Adjustment of share of Al replaced by Y to reach the required lattice parameter a of AlCuO2 (R-3m)

At which share of Al replaced by Y does the lattice parameter a of AlCuO2 (R-3m) come to 2.84 Å, within 0.03 Å? r2SCAN calculations in VASP were used to find out. No runs could be made outside the settings 0, 33.3, 66.7 and 100 %.

The search started at 66.7 %, which gave 3.30 Å.

The result exceeded the target, and a single run did not show which way to go. A second run at 0 % gave 2.84 Å. The result met the target of 2.84 Å within the tolerance, so no further runs were made.